# Finding the right pressure for the volume per atom of TaNbN2 (Cm)

You wanted to know what pressure brings the volume per atom of TaNbN2 (Cm) to 12.64 Å³, give or take 0.03 Å³. I ran MACE-MPA-0 calculations in MACE 0.3.16 to find out. The set-up only allows runs at 0, 3, 6 and 12 GPa, so I can't check any intermediate values.

To begin with I did a run at 0 GPa and got 12.74 Å³.

Because pressure lowers the volume per atom, a value that is too high tells you which side of the range to search. I therefore went to 3 GPa and got 12.58 Å³. None of the available settings gets within the tolerance. The target of 12.64 Å³ sits between the results for 0 GPa and 3 GPa, adjacent settings, and the better of them is 3 GPa with 12.58 Å³. A linear interpolation suggests the target would be reached at about 1.9 GPa.